This page records a search among 13 crystals of three elements for a mean nearest-neighbour distance of 1.64 Å, within 0.04 Å. Each candidate is calculated in turn with SevenNet-0+D3(BJ) in SevenNet.

The mean atomic mass is already known for each candidate and is listed below.

```
candidate     structure  mean atomic mass (u)
Al2InAs3           Imm2                 65.59
Si3GeO8              P3                 23.74
TiSiO4             P2/c                 23.32
ZnPO3                R3                 28.87
ZrNF       half-Heusler                 41.41
LiScO2         I4_1/amd                 20.97
AlInO3              R32                 37.96
TiPdGe     half-Heusler                 75.64
NbCoSn     half-Heusler                 90.18
ZrHfO4             Cmmm                 55.62
HfTiSe4            P2_1                 90.37
GePbO4           Pmn2_1                 57.30
ZrSeS              P3m1                 67.42
```

Earlier results for crystals of three elements show that those with a higher mean atomic mass mostly have a larger mean nearest-neighbour distance. This was used to guide the choice of candidates.

For GePbO4, the first candidate, a mean nearest-neighbour distance of 1.98 Å is calculated. Too high a value is found, so the search moves to a lower mean atomic mass. For ZnPO3, with 28.87 u, 1.65 Å is obtained. With this, the sought crystal is found, and no further candidates were calculated.